We look for the biaxial strain in the (0001) plane that brings the mean nearest-neighbour distance of GaGe2SbTe5 (P3m1) to 2.9360 Å, to within 0.0020 Å, calculating with rev-vdW-DF2 in VASP 6.6.1. Calculations were possible only at -1.5, -0.75, 0, +0.75 and +1.5 %.

Our first run is at 0 %, and it comes out at 2.9283 Å. The value so far is too low. Since stretching a crystal usually moves its atoms apart, the next setting should lie on the side that corrects this, so we try +1.5 %, which gives 2.9433 Å.

A straight line through the last two runs reaches the target at about +0.77 %. The nearest available setting is +0.75 %, which gives 2.9358 Å. That is close enough to the target of 2.9360 Å, and the search stops after three runs.